This section determines, by PET-OMat-S calculations in UPET, the pressure that brings the density of FeRu (Cmmm) to 10.479 g/cm³ with a tolerance of 0.040 g/cm³. The available runs are restricted to 0, 4, 8, 12 and 16 GPa.

A first calculation at 8 GPa returns 10.273 g/cm³. It is known that pressure raises the density. With the present value too low, the search therefore moves to 16 GPa, which returns 10.639 g/cm³.

Fitting a straight line to the last two results puts the target at roughly 12.5 GPa. The closest setting that can be used is 12 GPa, and it gives 10.454 g/cm³. This falls within tolerance, so the search is complete after three runs.